Choice of biaxial strain in its plane for a set film height of SrZrTe6 (single layer)

Which biaxial strain in its plane gives SrZrTe6 (single layer) a film height of 9.10 Å? The tolerance is 0.01 Å. Runs with PBE in CP2K settle this. The permitted settings are 0, +1.2, +2.4 and +3.6 %. Runs at other settings are not possible.

The first run, at 0 %, gives 9.31 Å. The opening run used the extreme setting at one end. Its value lay above the target. The remaining candidates all lie on one side of it. Of these, +1.2 % comes next. It yields 9.24 Å. A linear estimate from the last two runs puts the target near +3.6 %. The run is made at +3.6 %, the closest setting. The result is 9.10 Å. This value counts as a match for the target of 9.10 Å. The search ends here.